The question here is which of 14 crystals of space group C2/m has a density of 3.313 g/cm³, within 0.100 g/cm³. The density is calculated one candidate at a time with vdW-DF-C09 in SIESTA.

For all candidates, the mean atomic mass is known in advance. The values are as follows.

| candidate | mean atomic mass (u) |
|---|---|
| ZrSi3O8 | 25 |
| Zr2Al2O7 | 32 |
| YNbO4 | 41 |
| BaSi2 | 64 |
| CdSn3S4 | 75 |
| GeSnBi4Se8 | 119 |
| NbVNi6 | 62 |
| Mg3ZnO4 | 25 |
| NbMoS4 | 53 |
| AlBSb2 | 70 |
| Ca3V2O8 | 27 |
| FePS3 | 37 |
| MgCdH4O4 | 20 |
| PtSnSe2S2 | 89 |

For crystals of space group C2/m, previous results indicate that the density is mostly higher where the mean atomic mass is higher. This trend is used to choose candidates.

We start with AlBSb2, which gives 5.168 g/cm³. That is above the target, so we choose FePS3, whose mean atomic mass of 37 u is lower. It gives 3.304 g/cm³. This is within the tolerance: FePS3 has a value of 3.304 g/cm³.